This brief looks for the biaxial strain in the (10-10) plane at which BaGe3SnO9 (P-6c2) has a minimum direct gap of 2.85 eV, to within 0.02 eV. The calculations use PBEsol and are run with VASP 6.6.1. For reference, the available settings are 0, +1.2, +2.4 and +3.6 %, and no others.

We begin at 0 %, which gives 3.04 eV.

A value above the target at the outermost setting leaves settings on one side only. The next, +1.2 %, yields 2.95 eV.

A linear estimate based on the two most recent runs points to about +2.5 %. Running at the nearest setting, +2.4 %, gives 2.84 eV.

With this, the target of 2.85 eV is reached within the tolerance, and no further runs are needed.